The aim is to find, among 13 crystals that contain lanthanum, one with a volume per atom of 29.39 Å³ to within 0.80 Å³. Each candidate was calculated in turn with SCAN in GPAW. The mean atomic mass is already known for each candidate:

```
candidate	mean atomic mass (u)
La2O3 (P-3m1)	65
LaH3 (Fm-3m)	35
LaNbO4 (P-4m2)	49
LaPb3 (Cu3Au type)	190
LaCl3 (Fm-3m)	61
LaSnPb2 (P4/mmm)	168
LaPd3 (Cu3Au type)	115
LaS (rock salt)	85
LaScO3 (P3m1)	46
LaAlO3 (cubic perovskite)	43
LaSn3 (Cu3Au type)	124
LaMg3 (Fm-3m)	53
LaMg (CsCl type)	82
```

For crystals that contain lanthanum, earlier results show that a higher mean atomic mass mostly goes with a larger volume per atom. The choice of candidate follows this.

For LaNbO4, the first candidate, the volume per atom is 12.59 Å³. Too low. A higher mean atomic mass should help, so LaSnPb2 (168 u) comes next, giving 28.97 Å³. This crystal matches the target of 29.39 Å³, and the search stops.